### Crystals that contain tungsten screened for a target elastic constant C33

There are 10 crystals that contain tungsten to choose from. We look for one with an elastic constant C33 of 327.31 GPa, within 20.00 GPa. The elastic constant C33 is calculated with SevenNet-0 in SevenNet 0.13.0, one candidate at a time.

Earlier calculations give the volume per atom of every candidate. These values are listed below.

```
candidate  structure  volume per atom (Å³)
NaNbWO6           R3                 13.39
Ti4W2CN        P-3m1                 13.31
NbAgWO6           R3                 13.54
CrW2MoN4        P3m1                 10.01
TaW2Mo        P4/mmm                 16.49
Co6WMo        P4/mmm                 11.62
Fe8ReW3         P3m1                 12.03
ZrW3C2      P6_3/mmc                 13.93
Ta2W3C5        P-6m2                 11.06
NbCo3Rh3W      P-4m2                 13.48
```

The choice is guided by earlier results for crystals that contain tungsten. In those, the volume per atom and the elastic constant C33 mostly move in opposite directions. A larger volume per atom therefore points to a lower elastic constant C33.

CrW2MoN4 is calculated first. Its elastic constant C33 is 735.70 GPa.

We are above the target. Next is ZrW3C2, with a larger volume per atom of 13.93 Å³. Its result is 325.10 GPa.

The result is close enough to the target. This crystal is the answer.